This study searches for the share of Si replaced by Ge that brings the distance to the site's neighbours of W2MoSi6 (Immm) to 2.663 Å, to within 0.001 Å, using PBE calculations in VASP. Runs can be performed at 0, 5.56, 8.33 and 16.67 %, and at no settings in between.

We start at 5.56 %, where the calculation yields 2.660 Å. The result falls short of the target, and one run is not enough to tell which way to go. At 8.33 %, the second run yields 2.663 Å. This meets the target of 2.663 Å within the tolerance, so the search stops after two runs.